At what biaxial strain in the (001) plane does the mean nearest-neighbour distance of NbBi (I4_1md) come to 2.861 Å, within 0.001 Å? This is settled by calculations with PET-MAD-S 1.6 in UPET. Runs could be performed at -1.6, -0.8, 0, +0.8 and +1.6 % and at no other settings.

A first calculation at 0 % gives 2.872 Å. The result is too high, and because stretching a crystal usually moves its atoms apart, the search moves to -0.8 %, where the value is 2.866 Å. By a linear estimate from the last two runs, the target lies at about -1.47 %. The nearest setting, -1.6 %, yields 2.859 Å. The search ends without a match. The settings -1.6 % and -0.8 % are neighbours whose results bracket the target of 2.861 Å, though both miss the tolerance. The closest result is that of -1.6 %, at 2.859 Å, and a linear estimate puts the target at about -1.37 %.